I search 12 crystals of space group P3m1 for a longitudinal speed of sound of 8.816 km/s, allowing 0.200 km/s. One candidate at a time, I compute the longitudinal speed of sound with SevenNet-l3i5 in SevenNet 0.13.0. From earlier calculations, the candidates have the following mean nearest-neighbour distances.

```json
[
  {"candidate": "AlIn3N4", "mean nearest-neighbour distance (Å)": 2.07},
  {"candidate": "NbCrC", "mean nearest-neighbour distance (Å)": 2.05},
  {"candidate": "NbMoN", "mean nearest-neighbour distance (Å)": 2.13},
  {"candidate": "TaNbC", "mean nearest-neighbour distance (Å)": 2.20},
  {"candidate": "Al2SbAs", "mean nearest-neighbour distance (Å)": 2.55},
  {"candidate": "CoNiSbAs", "mean nearest-neighbour distance (Å)": 2.46},
  {"candidate": "Mg4MnS5", "mean nearest-neighbour distance (Å)": 2.45},
  {"candidate": "Al2GaB3N6", "mean nearest-neighbour distance (Å)": 1.67},
  {"candidate": "ZrHfCO", "mean nearest-neighbour distance (Å)": 2.30},
  {"candidate": "Si3Sn4C", "mean nearest-neighbour distance (Å)": 2.42},
  {"candidate": "Ti2NbAs2C", "mean nearest-neighbour distance (Å)": 2.39},
  {"candidate": "HfSi7C8", "mean nearest-neighbour distance (Å)": 1.91}
]
```

Earlier results for crystals of space group P3m1 show that those with a larger mean nearest-neighbour distance mostly have a lower longitudinal speed of sound. I use this to choose the next candidate.

The first candidate is Al2SbAs. Its longitudinal speed of sound is 4.697 km/s. The value is too low, so the next candidate is Al2GaB3N6, with a smaller mean nearest-neighbour distance of 1.67 Å. It yields 8.914 km/s. That matches the target of 8.816 km/s within the tolerance, so I stop here.